**Search over strain along [010] under uniaxial stress for the target volume per atom of Cs2ZnBr4 (Pnma)**

Runs with PET-MAD-S 1.6 in UPET 0.3.1 determine at which strain along [010] under uniaxial stress the volume per atom of Cs2ZnBr4 (Pnma) equals 38.520 Å³, within 0.010 Å³. The available runs cover 0, +0.5, +1 and +1.5 % and no other settings.

We start at 0 % and obtain 38.341 Å³. The current result is too low, and stretching a crystal usually gives it more volume. The next run therefore uses +1 % and yields 38.526 Å³. This value falls within the tolerance, and the search concludes. Between the runs, exactly 38.520 Å³ corresponds to about +0.968 % by interpolation.